# Maximum zone-centre phonon frequency without LO shift across crystals of space group R-3m: search for a target value

Using UPET with PET-OMat-S, candidates from 13 crystals of space group R-3m are calculated one by one until one has a maximum zone-centre phonon frequency without LO shift of 150 cm⁻¹ within 20 cm⁻¹.

Earlier calculations give the bulk modulus of each candidate:

```
candidate   bulk modulus (GPa)
SiGe5N8                 214.21
Cu4GeTe5                 66.47
Zr5Si2C3                153.92
ZrMoN2                  287.71
Al2Cu5Ag                124.76
CoRu4                   254.85
MnFeCo3Pd3              160.12
AlGaPt                  110.32
Ta2Mo3                  230.34
Sc2TeSe                  69.93
YNbC2                   195.21
Ta4CrC5                 278.17
La2BiSb                  47.58
```

Among crystals of space group R-3m, earlier results show that a higher bulk modulus mostly goes with a higher maximum zone-centre phonon frequency without LO shift, and the choice follows this. With SiGe5N8 as the starting point, the result is 809 cm⁻¹. Too high. Turning to a lower bulk modulus, the next candidate is La2BiSb (47.58 GPa), which gives 132 cm⁻¹. Target reached: La2BiSb gives 132 cm⁻¹, close enough to 150 cm⁻¹, after two runs in all.